The question is which of 11 crystals that contain gallium has a band gap of 3.159 eV, within 0.200 eV. We calculate the band gap for one candidate at a time, with mBJ in VASP. The crystal structures had been relaxed with PBEsol before these calculations. The following table gives the known mean atomic mass of the candidates.

| candidate | mean atomic mass (u) |
|---|---|
| GaSb (wurtzite) | 96 |
| ZnAlGaO4 (R3m) | 32 |
| GaN (rock salt) | 42 |
| Al2GaInO6 (R3) | 33 |
| YGa2InO6 (R3) | 44 |
| GaP (zinc blende) | 50 |
| AlGa3In2Sb6 (Cm) | 100 |
| Sc2AlGaO6 (P-6m2) | 28 |
| Sc3AlGaN5 (Cm) | 30 |
| GaAgSe2 (I-42d) | 84 |
| GaAlN2 (P-4m2) | 31 |

For crystals that contain gallium, earlier results indicate that the band gap is mostly smaller when the mean atomic mass is higher. The next candidate is chosen with this in mind.

We begin with AlGa3In2Sb6. Result: 0.626 eV. Too low. The next candidate should have a lower mean atomic mass, so we take GaP, whose mean atomic mass is 50 u. Result: 2.377 eV. A straight line through the last two results puts the target at a mean atomic mass of about 28 u. Of the remaining candidates, Sc2AlGaO6 (28 u) comes nearest. It gives 5.250 eV. From a linear estimate through the two most recent results, the target should lie at a mean atomic mass of about 44 u. The next candidate is YGa2InO6, with 44 u, and it gives 4.540 eV. After four runs, the search comes to an end without finding the crystal. With a target of 3.159 eV, the results and the guiding rule narrow the mean atomic mass to the range from 44 u to 50 u. None of the candidates not yet computed lies inside it. The result closest to the target was that of GaP, at 2.377 eV.